Finding a crystal with a wanted band gap among crystals of space group R3

We calculate the band gap of 8 crystals of space group R3 with LDA in SIESTA, one candidate at a time, until one comes within 0.10 eV of 3.31 eV.

From earlier calculations, the formation energy of every candidate is already known:

| candidate | formation energy (eV/atom) |
|---|---|
| Co4Si3Ge | -0.65 |
| KLi3Nb4O12 | -3.01 |
| Sc2GaInO6 | -3.02 |
| Ru4Si3Ge | -0.56 |
| TiAl9Ni2Pt3 | -0.62 |
| NaNb2HO6 | -2.61 |
| Sc2GaInSe6 | -1.08 |
| Sc2GaInS6 | -1.40 |

Previous results for crystals of space group R3 show band gap mostly decreasing as formation energy increases, so the candidates are chosen with that in mind.

Our first calculation is for NaNb2HO6, with a result of 2.92 eV.

Too low, so we pick a candidate with a lower formation energy. KLi3Nb4O12 has -3.01 eV/atom and gives 2.83 eV.

The rule of thumb did not hold for KLi3Nb4O12, whose result moved away from the target. So formation energy alone does not decide it. Since we fell short, the next choice is Sc2GaInO6, with a lower formation energy of -3.02 eV/atom. Its result is 3.28 eV.

Since the value is within the tolerance, this is the crystal the search was meant to find.